### Among crystals that contain titanium, one crystal with the wanted maximum zone-centre phonon frequency without LO shift

The task is to find, among 11 crystals that contain titanium, one whose maximum zone-centre phonon frequency without LO shift equals 1169 cm⁻¹ to within 20 cm⁻¹. Candidates are calculated one after another with SevenNet-l3i5+D3(BJ), using SevenNet. The table below gives the known mean atomic mass of every candidate.

| candidate | mean atomic mass (u) |
|---|---|
| MgTiO3 (C2/m) | 24.03 |
| Sr2HfTiO6 (Pmm2) | 49.76 |
| TiSiO4 (Cmmm) | 23.32 |
| TiSi4C5 (R3m) | 22.03 |
| SrCaTiSnO6 (P4mm) | 39.03 |
| HfTiSi2N4O2 (P1) | 37.06 |
| Sr2TiPbO6 (I4/m) | 52.63 |
| SrTiO3 (P4mm) | 36.70 |
| BaTiO3 (P4mm) | 46.64 |
| Mg2HfTiO6 (R3) | 37.10 |
| TiC3O8 (C2) | 17.66 |

The choice of candidates is guided by a trend seen in earlier results for crystals that contain titanium, in which a higher mean atomic mass is mostly accompanied by a lower maximum zone-centre phonon frequency without LO shift.

1. The search starts with Sr2HfTiO6, which gives 767 cm⁻¹.
2. The result falls short of the target, and the search turns to a lower mean atomic mass. The choice is TiSiO4, at 23.32 u, which yields 816 cm⁻¹.
3. Since the value is too low, the next candidate should have a lower mean atomic mass. TiC3O8, with 17.66 u, gives 1175 cm⁻¹.

This crystal is therefore the one sought, and the search ends here.